We seek, among 11 crystals of two elements, a crystal whose formation energy is -2.82 eV/atom to within 0.10 eV/atom. Each candidate is calculated in turn using PBE in ABINIT 10.8.3. The table lists the mean nearest-neighbour distance of every candidate, taken from earlier calculations.

| candidate | structure | mean nearest-neighbour distance (Å) |
|---|---|---|
| InBr | CsCl type | 3.47 |
| FeO | rock salt | 2.15 |
| TiS | WC type | 2.48 |
| InCd | WC type | 3.27 |
| Al2O3 | C2/m | 1.80 |
| Ta3Ni | Cu3Au type | 2.86 |
| Na2Se | P6_3/mmc | 2.99 |
| SiGe | P3m1 | 2.42 |
| Ta2O5 | Pmmn | 1.93 |
| LuRu5 | P6/mmm | 2.66 |
| ScAl3 | Cu3Au type | 2.90 |

In earlier results for crystals of two elements, crystals with a larger mean nearest-neighbour distance mostly have a higher formation energy. This rule, which applies to crystals of two elements, directs the search. Start with SiGe. The result is 0.02 eV/atom. The value exceeds the target, so the choice moves to a smaller mean nearest-neighbour distance. Al2O3 (1.80 Å) gives -2.97 eV/atom. Linear estimate from the last two points: a mean nearest-neighbour distance of about 1.83 Å. The closest remaining candidate is Ta2O5, at 1.93 Å, which gives -2.83 eV/atom. This crystal is the one sought, and the search ends.